Finding the share of Si replaced by Ga that gives V3Si (Pm-3n) a chosen lattice parameter a

At which share of Si replaced by Ga does the lattice parameter a of V3Si (Pm-3n) reach 4.766 Å, within 0.007 Å? Calculations with MACE-MPA-0 in MACE 0.3.16 answer this. Calculations are available only at 0, 25, 50, 75 and 100 %.

The first run is made at 75 %. The result is 4.746 Å.

This is too low. One run does not show which way to go. A second run is made at 50 %. It gives 4.716 Å.

The last two runs define a straight line. It meets the target at about 92 %. The next run is at 100 %, the nearest setting. The result is 4.781 Å.

No available setting met the tolerance. The target of 4.766 Å lies between the results for 75 % and 100 %, but neither is close enough. The closer result came from 100 %, with 4.781 Å. A straight line between the two results reaches 4.766 Å at about 89 %.